For GaN (rock salt), the aim was to find the pressure at which the band gap reaches 0.72 eV, to within 0.01 eV. The calculations were made with PBEsol in the unnamed plane-wave code. Please keep in mind that the runs are restricted to -2, -1, 0, 0.3, 0.7, 1.5, 3, 5 and 7.5 GPa.

The first run, at -2 GPa, gave 0.49 eV.
0.7 GPa was tried next, because the first run, made at the end of the range of settings, gave a value that was too low and left candidates on one side only. It gave 0.56 eV.
Drawing a straight line through the last two results, one arrives at about 6.87 GPa. The closest setting available is 7.5 GPa, and it gave 0.73 eV.
With this result the target is met within the tolerance, after three runs.